Screening point defects in crystals that contain germanium by change in volume per atom

Of 9 point defects in crystals that contain germanium, we looked for one with a change in volume per atom of −1.10 % to within 0.07 %, calculating the change in volume per atom with r2SCAN+rVV10 in the unnamed plane-wave code for one candidate at a time.

Earlier calculations had given the distance to the site's neighbours for every candidate, as listed below.

```
candidate    crystal structure                      defect  mean distance to neighbours (Å)
Al6Ge5                    R-3c  Si-doped, cell of 44 atoms                           2.5392
GeBiSb3Se7                P3m1  Sn-doped, cell of 48 atoms                           2.8968
GeSb4Te6S                P-3m1  Hg-doped, cell of 48 atoms                           3.0839
GeSb2Te2Se2                R3m                    12.5% As                           2.7601
Ge3N4                   P6_3/m  Se-doped, cell of 42 atoms                           1.9837
Ge4SnTe4S                  R3m                      25% Br                           2.9889
GeSnSeS                     Pm  In-doped, cell of 32 atoms                           2.6829
Ge                     diamond                    1.85% As                           2.5022
ScGeSbTe4                  R3m  Mg-doped, cell of 28 atoms                           2.9968
```

The choice was guided by earlier results for point defects in crystals that contain germanium: a larger distance to the site's neighbours mostly went with a smaller change in volume per atom. The search began with In-doped GeSnSeS, at 0.27 %. The value exceeded the target, so we moved to a larger distance to the site's neighbours and took Hg-doped GeSb4Te6S (3.0839 Å), which gave −1.14 %. That matched the target of −1.10 %, so the search stopped after two runs.